Question: which of 9 crystals that contain aluminium has an elastic constant C11 of 319.35 GPa, within 8.00 GPa? Method: CHGNet 0.3.0 in the chgnet package, one candidate per run. Earlier calculations give the volume per atom of each candidate. They are listed below.

| candidate | volume per atom (Å³) |
|---|---|
| AlPt3 (Cu3Au type) | 15.115 |
| AlSb (wurtzite) | 29.965 |
| AlN (wurtzite) | 10.625 |
| AlIn3N4 (R3m) | 14.657 |
| AlP (wurtzite) | 20.908 |
| AlRu (CsCl type) | 13.482 |
| La2YAlO6 (R-3) | 13.337 |
| AlAs (wurtzite) | 23.553 |
| Mg3Al (Cu3Au type) | 20.850 |

Within crystals that contain aluminium, the elastic constant C11 is mostly lower where the volume per atom is larger. Earlier results show this trend. It guides which candidate comes next.

1. The first run is for AlSb. Its elastic constant C11 is 65.73 GPa.
2. Below the target. The search turns to La2YAlO6, whose volume per atom is 13.337 Å³, a smaller value. Its result is 224.94 GPa.
3. The result is below the target. The next candidate should have a smaller volume per atom. AlN, at 10.625 Å³, gives 314.23 GPa.

That is close enough to 319.35 GPa. This crystal is the one looked for.